**Finding a crystal with a chosen Debye temperature among crystals of two elements**

Which of these 11 crystals of two elements has a Debye temperature of 506.12 K, to within 20.00 K? To find out, we calculate the Debye temperature for one candidate at a time, using BLYP in VASP. The following table gives the mean atomic mass of each candidate. These values are known before the search begins.

| candidate | structure | mean atomic mass (u) |
|---|---|---|
| LaB6 | Pm-3m | 29.1 |
| GaP | wurtzite | 50.3 |
| BP | wurtzite | 20.9 |
| InP | wurtzite | 72.9 |
| AlSb | wurtzite | 74.4 |
| YB6 | Pm-3m | 22.0 |
| AlP | wurtzite | 29.0 |
| WB2 | P6/mmm | 68.5 |
| YSe | rock salt | 83.9 |
| YSe | zinc blende | 83.9 |
| TiAl | P4/mmm | 37.4 |

Earlier calculations on crystals of two elements show a trend that guides our choice: crystals of this kind with a higher mean atomic mass mostly have a lower Debye temperature.

1. Our first choice is GaP, and the calculation gives 420.34 K.
2. Since the value is too low, a crystal with a lower mean atomic mass is chosen next. This is TiAl, with 37.4 u, and it gives 518.13 K.

This falls within the tolerance, so the search is complete after two runs, and this crystal is our answer.